We now ask which of 14 crystals of space group P-3m1 has a minimum direct gap of 0.83 eV, within 0.08 eV. The minimum direct gap is calculated with LDA in Quantum ESPRESSO 7.5, one candidate at a time. The crystal structures used here had been relaxed beforehand with PBE+D3(BJ). Below, the candidates are listed with their mean atomic mass, which we know beforehand.

```json
[
  {"candidate": "Al2SeS", "mean atomic mass (u)": 41.2},
  {"candidate": "In2SeS", "mean atomic mass (u)": 85.2},
  {"candidate": "HfSn4S10", "mean atomic mass (u)": 64.9},
  {"candidate": "Ga2SeS", "mean atomic mass (u)": 62.6},
  {"candidate": "HfSb2H2O6", "mean atomic mass (u)": 47.3},
  {"candidate": "CaH2O2", "mean atomic mass (u)": 14.8},
  {"candidate": "CdH2O2", "mean atomic mass (u)": 29.3},
  {"candidate": "ZrTiO4", "mean atomic mass (u)": 33.8},
  {"candidate": "HfSnO4", "mean atomic mass (u)": 60.2},
  {"candidate": "ZrHfS4", "mean atomic mass (u)": 66.3},
  {"candidate": "W2SeS3", "mean atomic mass (u)": 90.5},
  {"candidate": "Hf2Se3S", "mean atomic mass (u)": 104.3},
  {"candidate": "MoSeS", "mean atomic mass (u)": 69.0},
  {"candidate": "HfSnSe4", "mean atomic mass (u)": 102.2}
]
```

Among crystals of space group P-3m1, a higher mean atomic mass has mostly gone together with a smaller minimum direct gap in earlier results. This helps us decide which candidate to try next.

For HfSnO4, the first crystal we calculate, the minimum direct gap is 2.27 eV. The result is above the target. We therefore choose a candidate with a higher mean atomic mass, namely HfSnSe4 at 102.2 u, and obtain 0.83 eV. Since this falls within the tolerance, this crystal is the answer, found after two runs.